This workflow searches 14 crystals of space group Cmmm for one whose maximum zone-centre phonon frequency without LO shift equals 824.7 cm⁻¹ to within 20.0 cm⁻¹, calculating candidates one after another with SevenNet-0 in SevenNet.

The following table lists the known mean atomic mass of each candidate.

```
candidate    mean atomic mass (u)
HfGe2SnO8                      48
Na2YTe2F                       68
Na2YSe2F                       52
Na2YS2F                        36
Al4CoNiIr2                     76
MgTa2O6                        54
Zn2SiO4                        32
Hf3VO8                         60
Fe2Ni2Pt3Rh                   115
ScNbO4                         34
Al8CuIr2Ru                     64
LuTaO4                         70
Ba2Br2O                        90
SiSn3O8                        43
```

Earlier results for crystals of space group Cmmm indicate that a higher mean atomic mass mostly goes with a lower maximum zone-centre phonon frequency without LO shift, and the workflow uses this to choose among the candidates.

For LuTaO4, the first crystal calculated, the maximum zone-centre phonon frequency without LO shift is 768.4 cm⁻¹. The result falls short of the target, so the search moves to Al8CuIr2Ru, whose mean atomic mass of 64 u is lower. It gives 360.4 cm⁻¹. The result for Al8CuIr2Ru moved away from the target, against the rule of thumb, which shows that mean atomic mass is not all that matters. The search continues. With the last result too low, Zn2SiO4 is chosen next for its lower mean atomic mass of 32 u. Its calculation gives 819.9 cm⁻¹. With this value the crystal meets the requirement, and no further candidates need to be calculated.